This section searches 11 crystals with the Heusler structure for a shear modulus of 13.53 GPa within 3.00 GPa. Each candidate is calculated in turn with PET-OMat-S in UPET.

For each candidate, the mean nearest-neighbour distance is already known from earlier calculations:

```
candidate  mean nearest-neighbour distance (Å)
HfV2Si                                  2.6776
TiCu2Ag                                 2.6510
Mn2ReSi                                 2.4922
MgGaNi2                                 2.5595
AlCo2Mo                                 2.5483
TiBeCo2                                 2.4177
KNa2As                                  3.2248
NbCo2Ag                                 2.6193
LiIn2Ru                                 2.8260
Li2AlAg                                 2.7167
LiNi2Ge                                 2.4535
```

Earlier results establish a rule that holds for crystals with the Heusler structure: as the mean nearest-neighbour distance rises, the shear modulus mostly falls. This rule steers the search.

The search starts at TiBeCo2, whose shear modulus is 101.73 GPa. The value exceeds the target, so we move to KNa2As, whose mean nearest-neighbour distance of 3.2248 Å is larger. It gives 10.93 GPa. This crystal meets the target of 13.53 GPa, and the search stops.